## Number of layers required for a given mean nearest-neighbour distance in GaInSe2 (P-3m1)

For GaInSe2 (P-3m1), the number of layers is varied until the mean nearest-neighbour distance comes to 2.5781 Å within 0.0003 Å. Method: MACE-MPA-0+D3(BJ), program: MACE. Runs are possible only at the following settings: 1, 2, 3 and 4 layers.

Run 1, at 1 layer: 2.5848 Å. With the first value too high and the first setting already at the edge of the range, all remaining candidates lie on one side. The run at 2 layers followed, giving 2.5790 Å. Since the last step fell short, the setting is moved on to 3 layers, which gives 2.5782 Å. The value is within the tolerance, and the search was stopped here, after three runs.

All runs described above are listed below in the order in which they were carried out.

| layers | mean nearest-neighbour distance (Å) |
|---|---|
| 1 | 2.5848 |
| 2 | 2.5790 |
| 3 | 2.5782 |